# Searching crystals of two elements for a target maximum zone-centre phonon frequency without LO shift

Among 14 crystals of two elements, the aim is to find one whose maximum zone-centre phonon frequency without LO shift equals 548.25 cm⁻¹ to within 20.00 cm⁻¹. Candidates are calculated one after another with vdW-DF3-opt2 in Quantum ESPRESSO 7.5. The following table reports the mean nearest-neighbour distance of each candidate from earlier calculations.

```
candidate   structure  mean nearest-neighbour distance (Å)
InAg3      Cu3Au type                               2.9594
TaAl3          I4/mmm                               2.7252
MoB              Cmcm                               2.0796
NiPt        CsCl type                               2.5601
NbN           WC type                               2.2276
AlB2           P6/mmm                               1.9525
VGa              Cmcm                               2.5157
SiSe2       CdI2 type                               2.4832
AlNi        CsCl type                               2.4885
MgB2           P6/mmm                               2.0106
TiS2           rutile                               2.3648
AlRu        CsCl type                               2.5882
ZnS          wurtzite                               2.3331
La4O            Pm-3m                               2.7960
```

Among crystals of two elements, a larger mean nearest-neighbour distance mostly goes with a smaller value of maximum zone-centre phonon frequency without LO shift, according to earlier results. The search makes use of this. The search starts with TaAl3, whose maximum zone-centre phonon frequency without LO shift comes out as 352.98 cm⁻¹. Too low a value calls for a smaller mean nearest-neighbour distance, so SiSe2 (2.4832 Å) follows. It gives 455.29 cm⁻¹. A linear estimate from the last two results puts the target near a mean nearest-neighbour distance of 2.2633 Å. The nearest remaining candidate is NbN (2.2276 Å), which yields 540.36 cm⁻¹. With a value of 540.36 cm⁻¹, NbN meets the target of 548.25 cm⁻¹. The search took three runs.